Finding the biaxial strain in the (001) plane that gives Rh (fcc) a chosen product of resistivity and mean free path

The aim is to set the biaxial strain in the (001) plane so that Rh (fcc) reaches a product of resistivity and mean free path of 3.19 ×10⁻¹⁶ Ω m², to within 0.01 ×10⁻¹⁶ Ω m². Calculations with r2SCAN in the unnamed code are used for this. Runs are only possible at -3, -2, -1 and 0 %.

Run one, at 0 %, returns 3.26 ×10⁻¹⁶ Ω m².

Starting at an extreme setting gave a value that was too high. Only one direction is now open. The next run uses -1 % and returns 3.21 ×10⁻¹⁶ Ω m².

That step went the right way but not far enough. We go further, to -2 %. This gives 3.19 ×10⁻¹⁶ Ω m².

That is close enough to 3.19 ×10⁻¹⁶ Ω m². The search stops after three runs.

The runs above are summarised in the table that follows, in the order in which they were made.

\begin{tabular}{lr}
\hline
strain (\%) & resistivity × mean free path (×10⁻¹⁶ Ω m²) \\
\hline
0 & 3.26 \\
-1 & 3.21 \\
-2 & 3.19 \\
\hline
\end{tabular}